The target is a mean nearest-neighbour distance of 2.036 Å for NbWO4 (I-4m2), with an accepted deviation of 0.002 Å. The required biaxial strain in the (001) plane is found from a series of PBE calculations in VASP. The available settings are limited to 0, +0.8, +1.6 and +2.4 %, and no runs are possible at other values.

The search is started at 0 %, where 2.005 Å is found. Because stretching a crystal usually moves its atoms apart and the current value is too low, +1.6 % is chosen for the next run. It yields 2.037 Å. The search therefore ends, the target of 2.036 Å having been reached within the tolerance after two runs. Interpolating between the calculated points, the setting for exactly 2.036 Å is estimated to be about +1.550 %.